### Finding the pressure that gives GeSnN2 (I-42d) a chosen density

The task was to set the pressure so that GeSnN2 (I-42d) had a density of 6.67 g/cm³, within 0.03 g/cm³. Calculations with PBE in GPAW answered it. Runs were possible only at 0, 3, 6 and 9 GPa.

The search began at 0 GPa, which gave 6.14 g/cm³.
The current value was too low. The next step followed from the fact that pressure raises the density. We chose 6 GPa. It gave 6.51 g/cm³.
Fitting a straight line to the last two points gave about 8.6 GPa. At 9 GPa, the nearest available setting, the value was 6.68 g/cm³.
This lay within the tolerance of the target, so we stopped.